For ZrHf4C4O (R3m) we seek the strain along [1-100] under uniaxial stress that brings its volume per atom to 12.631 Å³, allowing a tolerance of 0.008 Å³. The calculations are run with MACE-MPA-0 in MACE 0.3.16. The calculations can be carried out only at the following settings: -0.8, 0, +0.8 and +1.6 %.

The opening run is made at 0 %, and it returns 12.528 Å³.
It is known that stretching a crystal usually gives it more volume. With the present result too low, that points us towards +0.8 %, and the calculation there gives 12.580 Å³.
The straight line through the last pair of points crosses the target at about +1.58 %, so the next run is at +1.6 %, the nearest setting. It yields 12.633 Å³.
This is within the tolerance, so the search stops here.